Calculations with FLEUR at the PBEsol level are used to find the pressure at which Sr2NbInO6 (Fm-3m) has a minimum direct gap of 3.730 eV ± 0.005 eV. All structures had been relaxed beforehand using PBE. Calculations are available only at 0, 1.5, 3 and 4.5 GPa.

The search starts at 0 GPa, which gives 3.637 eV. After the first run, at a boundary setting, the value fell short of the target. The search continues on the one remaining side with 3 GPa, which yields 3.699 eV.

The last two runs, joined by a straight line, give an estimate of 4.5 GPa. At 4.5 GPa, the nearest setting available, the result is 3.729 eV. That lies within the tolerance, so no further runs are made.